**Exercise: matching a formation energy within a set of crystals that contain niobium**

Problem: which of 9 crystals that contain niobium has a formation energy of -0.3562 eV/atom, within 0.0400 eV/atom? The formation energy is calculated for one candidate at a time with PBE+D3(BJ) in VASP.

From earlier calculations we already have the volume per atom for every candidate:

| candidate | structure | volume per atom (Å³) |
|---|---|---|
| Nb3WS8 | Imm2 | 18.410 |
| NbSbP2I2 | P-6m2 | 23.404 |
| ScNbSe2S2 | P3m1 | 20.194 |
| NbW3Te4Se2S2 | Pm | 21.734 |
| NbSbTe4 | Pmn2_1 | 27.465 |
| NbSbO4 | P-6m2 | 13.003 |
| NbBiTe2Se2 | P-6m2 | 25.028 |
| Nb3SeS5 | Cm | 18.913 |
| NbVS4 | Pm | 17.471 |

To guide the choice, we use a trend from earlier results for crystals that contain niobium: those with a larger volume per atom mostly have a higher formation energy.

1. For NbSbTe4, the first candidate, the result is -0.1395 eV/atom.
2. To bring the result down, the search picks a crystal with a smaller volume per atom: NbBiTe2Se2 (25.028 Å³). It gives -0.3473 eV/atom.

With this crystal the search ends after two runs.